Selecting from point defects in crystals that contain silicon on the basis of substitution energy

Here 9 point defects in crystals that contain silicon are searched for a substitution energy of 0.463 eV, within 0.100 eV, with one candidate at a time calculated by PET-OMat-S in UPET 0.3.1.

The table below summarises the change in volume per atom of the candidates, known from earlier calculations.

| candidate | crystal structure | defect | change in volume (%) |
|---|---|---|---|
| AlCo2Si2 | P-3m1 | Fe-doped, cell of 45 atoms | 0.066 |
| ZnCu2SiTe4 | I-42m | V-doped, cell of 32 atoms | 0.158 |
| Mg2SiSnN4 | I-4 | S-doped, cell of 40 atoms | 2.707 |
| ZrTiSi4 | F222 | Sc-doped, cell of 36 atoms | −0.212 |
| CdSiP2 | I-42d | Se-doped, cell of 32 atoms | 2.471 |
| SiGe2C | P3m1 | Mg-doped, cell of 36 atoms | −0.276 |
| Si3GeC4 | P3m1 | As-doped, cell of 32 atoms | 4.804 |
| LaFeSi | P4/nmm | Ni-doped, cell of 24 atoms | −0.733 |
| Si3GeC2 | P3m1 | Sb-doped, cell of 24 atoms | 3.373 |

Earlier results for point defects in crystals that contain silicon show that those with a larger change in volume per atom mostly have a higher substitution energy, which guides the choice among these candidates. The search starts with Sb-doped Si3GeC2, which gives 1.630 eV. Next, because the value is too high, comes Se-doped CdSiP2, whose change in volume per atom of 2.471 % is smaller. Its result is 2.815 eV. For Se-doped CdSiP2, the result moved away from the target, against the rule of thumb, so the change in volume per atom is evidently not all that counts. The search goes on. Since the result is too high, the next candidate has a smaller change in volume per atom. This is Ni-doped LaFeSi, at −0.733 %, and it gives −0.306 eV. Linear estimation from the last two results suggests a change in volume per atom of about 0.056 %. Nearest among those left is Fe-doped AlCo2Si2, with 0.066 %, which gives 0.435 eV. The crystal thus meets the target within the tolerance, and the search ended.